The question is at which share of Nb replaced by V the distance to the site's neighbours of TaNbC (P3m1) reaches 2.120 Å, within 0.002 Å. I answered it with LAK calculations in VASP 6.6.1. Keep in mind that runs are only possible at 0, 11.11, 16.67 and 25 %, so the answer has to be one of those settings.

At 11.11 %, the first calculation comes out at 2.131 Å.

That's too high, and from one run there's no telling which way to go, so the second run is at 16.67 %. It gives 2.121 Å. That's within the tolerance, so the search is done.